# Finding the pressure at which GaSb (P4/mmm) reaches a target minimum optical phonon frequency

The aim is to find the pressure at which the minimum optical phonon frequency of GaSb (P4/mmm) equals 85.5 cm⁻¹ to within 2.0 cm⁻¹. I use PET-OMAD-S calculations carried out with UPET 0.3.1. Calculations were feasible at 0, 1.5, 3 and 6 GPa and at no other setting.

My first run, at 1.5 GPa, gives 55.7 cm⁻¹. Since the result is too low and one run does not indicate the direction, I add a run at 0 GPa, which gives 46.2 cm⁻¹. Drawing a straight line through the two most recent results, I place the target at about 6.2 GPa. The calculation at 6 GPa, the closest setting available, yields 84.4 cm⁻¹. The result agrees with 85.5 cm⁻¹ within the tolerance, which concluded the search. In total I made three runs.

The runs are summarized below in the order in which they were made.

```
pressure (GPa)  min. optical phonon at Γ (cm⁻¹)
1.5                                        55.7
0                                          46.2
6                                          84.4
```